We seek, among 12 films that contain zinc, a crystal with an electron affinity of 3.532 eV to within 0.040 eV. Each candidate is calculated in turn with PBEsol, using GPAW. Previous calculations have already established the band gap of the candidates, and these values are listed here.

| candidate | crystal structure | film | band gap (eV) |
|---|---|---|---|
| Mg3ZnCd2O6(100) | – | 13 Å, Cd at the surface | 0.46 |
| Mg10Zn3Sn2O15(100) | – | 13 Å, Sn at the surface | 0.91 |
| ZnCdO2(11-20) | R3m | 8.4 Å | 0.76 |
| ZnCdTe2(110) | I-42d | 4.4 Å | 2.18 |
| Zn2PI(11-20) | R3m | 8.1 Å | 1.93 |
| MgZnCdO3(11-20) | P3m1 | 4.6 Å | 1.18 |
| Zn3Te2Se(11-20) | P3m1 | 8.4 Å | 1.74 |
| MgZnCdTe3(10-10) | P6_3mc | 11.6 Å | 1.56 |
| Mg3ZnO4(010) | C2/m | 6.0 Å | 1.54 |
| BaZn2P2(101) | I4/mmm | 7.6 Å | 0.66 |
| Zn3SeS2(11-20) | P3m1 | 5.8 Å | 2.17 |
| SrZnAsF(100) | P4/nmm | 4.1 Å | 0.90 |

Earlier results for films that contain zinc show that those with a larger band gap mostly have a smaller electron affinity. This guides the choice among the candidates.

The search starts with ZnCdO2(11-20), and the result is 4.959 eV. The value is above the target, and the next candidate is therefore ZnCdTe2(110), whose band gap of 2.18 eV is larger. Its result is 3.218 eV. The last two results, read as a straight line, place the target at a band gap of about 1.92 eV. This points to Zn2PI(11-20), the nearest of the remaining candidates at 1.93 eV, which gives 3.535 eV. That agrees with 3.532 eV within the tolerance, so this crystal is the one we were looking for.